This section looks for the pressure at which the lattice parameter a of BaHfTi2O6 (P4/mmm) comes to 3.86 Å (to within 0.01 Å). The calculations use MACE-MPA-0 in MACE. Only the settings 0, 4, 8 and 16 GPa are available for calculation.

A first calculation at 0 GPa yields 3.96 Å. So far the result is too high. Given that pressure usually shortens the lattice parameters, the setting on the side indicated is 4 GPa, and it yields 3.93 Å. A linear estimate from the last two runs puts the target at roughly 13.3 GPa. We therefore run at 16 GPa, the closest available setting, and obtain 3.86 Å. The value lies inside the tolerance, so the search finishes with three runs.

All of the runs set out above are collected in the following table, in the order in which they were made.

| pressure (GPa) | a (Å) |
|---|---|
| 0 | 3.96 |
| 4 | 3.93 |
| 16 | 3.86 |